Finding the biaxial strain in the (0001) plane that gives Si2Ge (P-3m1) the wanted volume per atom

This memo describes a search for the biaxial strain in the (0001) plane at which Si2Ge (P-3m1) has a volume per atom of 21.661 Å³, within 0.060 Å³. Each run is a calculation with Tersoff in LAMMPS. Calculations can be run only at the following settings: 0, +1.2, +2.4 and +3.6 %.

The first run, at 0 %, gives 20.854 Å³. The value so far is too low. Since stretching a crystal usually gives it more volume, the next run moves to +2.4 %, which gives 21.633 Å³. The value falls within the tolerance of the target, which completes the search in two runs.